Using rev-vdW-DF2 in VASP, I went through 13 crystals that contain fluorine one at a time to find one with a band gap of 3.067 eV, allowing 0.100 eV. For each candidate, the formation energy from earlier calculations is shown in the table.

```json
[
  {"candidate": "CuBiNF", "structure": "R3m", "formation energy (eV/atom)": -0.23},
  {"candidate": "MgAu2F12", "structure": "P-4m2", "formation energy (eV/atom)": -1.36},
  {"candidate": "LiBiNF", "structure": "P3m1", "formation energy (eV/atom)": -1.08},
  {"candidate": "MoSbF", "structure": "P-6m2", "formation energy (eV/atom)": -0.44},
  {"candidate": "Li2Ni3F8", "structure": "R-3m", "formation energy (eV/atom)": -2.13},
  {"candidate": "SiSnSe2F2", "structure": "Pmn2_1", "formation energy (eV/atom)": -1.32},
  {"candidate": "SnPbSbF", "structure": "Amm2", "formation energy (eV/atom)": -0.65},
  {"candidate": "BaGeI2F2", "structure": "R-3m", "formation energy (eV/atom)": -1.73},
  {"candidate": "I3ClF12", "structure": "Cm", "formation energy (eV/atom)": -1.33},
  {"candidate": "Li2MgZnF6", "structure": "P4/mmm", "formation energy (eV/atom)": -2.83},
  {"candidate": "SnF4", "structure": "I4/mmm", "formation energy (eV/atom)": -2.44},
  {"candidate": "TlSbPF", "structure": "R3m", "formation energy (eV/atom)": -0.79},
  {"candidate": "In2SbF", "structure": "P-6m2", "formation energy (eV/atom)": -0.68}
]
```

I relied on a trend seen in earlier results for crystals that contain fluorine: a higher formation energy mostly came with a smaller band gap. The search began with TlSbPF, for which I got 0.000 eV. The result was below the target, so the next candidate needed a lower formation energy. I chose Li2MgZnF6 (-2.83 eV/atom), which gave 3.467 eV. A linear estimate from the previous two results put the target at a formation energy near -2.59 eV/atom. Next was SnF4, whose formation energy of -2.44 eV/atom was the closest left, and it came out at 3.064 eV. That was within the tolerance of the target, so this crystal was the one I was looking for.